For HfS2 (CdI2 type), find the biaxial strain in the (0001) plane that gives a volume per atom of 22.08 Å³, within 0.10 Å³. Method PBE+D3(BJ), program GPAW 26.7.0. Choice of setting is restricted to -3, -1.5, 0, +1.5 and +3 %.

Start at 0 %, giving 21.56 Å³. Because stretching a crystal usually gives it more volume and the current value is too low, +3 % is tried next. It gives 22.57 Å³. By a linear estimate the target lies at about +1.5 %. Next run at +1.5 %, the nearest setting: 22.07 Å³. This is within tolerance, and the search ends after three runs.

The table lists each run in sequence.

<table>
<tr><th>strain (%)</th><th>volume per atom (Å³)</th></tr>
<tr><td>0</td><td>21.56</td></tr>
<tr><td>3</td><td>22.57</td></tr>
<tr><td>1.5</td><td>22.07</td></tr>
</table>